## Matching a wanted change in volume per atom within chlorine-doped crystals

Among 12 chlorine-doped crystals, I looked for one with a change in volume per atom of 3.618 %, within 0.300 %. I calculated the change in volume per atom with PET-MAD-S 1.6 in UPET, one candidate at a time.

Each candidate's distance to the site's neighbours is known from earlier calculations and is given in the following table.

```
candidate	crystal structure	defect	mean distance to neighbours (Å)
Zn3Hg3Se2S4	P3m1	Cl-doped, cell of 36 atoms	2.88
ZrTe	WC type	Cl-doped, cell of 36 atoms	2.86
MoB2	P6/mmm	Cl-doped, cell of 24 atoms	2.40
Pb2SeS	P4/mmm	Cl-doped, cell of 32 atoms	3.22
InN	wurtzite	Cl-doped, cell of 36 atoms	2.62
Ga7Te10	R32	Cl-doped, cell of 34 atoms	2.86
PdTe	NiAs type	Cl-doped, cell of 32 atoms	2.91
HfTi2N3	P-3m1	Cl-doped, cell of 24 atoms	2.41
Ga13Ge2	R-3m	Cl-doped, cell of 30 atoms	2.39
CuPN2	I-42d	Cl-doped, cell of 32 atoms	2.19
TaNbCN	R3m	Cl-doped, cell of 28 atoms	2.56
PdS	NiAs type	Cl-doped, +2% biaxial strain in the (0001) plane, cell of 36 atoms	2.70
```

Earlier results show that, among chlorine-doped crystals, a larger distance to the site's neighbours mostly goes with a smaller change in volume per atom. This guided which candidate I tried next. The first candidate was Cl-doped Zn3Hg3Se2S4. Its change in volume per atom came out as 0.579 %. The value lies below the target, so I went on to Cl-doped InN, whose distance to the site's neighbours is smaller (2.62 Å). It gave 3.156 %. From a linear estimate through the last two results, the target lies near a distance to the site's neighbours of 2.57 Å. The closest remaining candidate is Cl-doped TaNbCN, at 2.56 Å. It gave 3.203 %. To bring the value up, I turned to a crystal with a smaller distance to the site's neighbours. That was Cl-doped HfTi2N3, at 2.41 Å, which gave 4.852 %. After four runs, I stopped the search without a match. Judging from the results so far and the rule that guided the search, the wanted crystal should have a distance to the site's neighbours between 2.41 Å and 2.56 Å, but none of the untried candidates lies in that range. The closest result was that of Cl-doped TaNbCN, at 3.203 %.